**The minimum direct gap across crystals of two elements and how to locate a target value**

Among 12 crystals of two elements, we look for a minimum direct gap of 0.812 eV, within 0.200 eV. The minimum direct gap of each candidate is calculated in turn, with LDA in Quantum ESPRESSO 7.5. To guide the search we use the mean atomic mass, already known for each candidate and listed below.

```
candidate     structure  mean atomic mass (u)
SiO2           P4_32_12                 20.03
MgTe               R-3m                 75.95
BP          zinc blende                 20.89
SrSe          rock salt                 83.30
HgTe             P3_121                164.09
BAs         zinc blende                 42.87
LiCl          CsCl type                 21.20
In2Te3               Cc                122.49
PtO2          CdI2 type                 75.69
In2Se3             P6_1                 93.31
K2S        antifluorite                 36.75
NaF         zinc blende                 20.99
```

Earlier results for crystals of two elements show that those with a higher mean atomic mass mostly have a smaller minimum direct gap. We use this to guide the choice.

For BP, our first candidate, the calculation gives 3.421 eV. To bring the result down, we pick a crystal with a higher mean atomic mass, namely SrSe at 83.30 u. The calculation gives 2.494 eV. That is too high, so we turn to a crystal with a higher mean atomic mass: In2Te3, with 122.49 u. It gives 0.339 eV. Since we are below the target, we move to a lower mean atomic mass. The candidate is In2Se3 (93.31 u), and it gives 0.838 eV. This crystal is the one we were looking for, since its result lies within the tolerance of the target.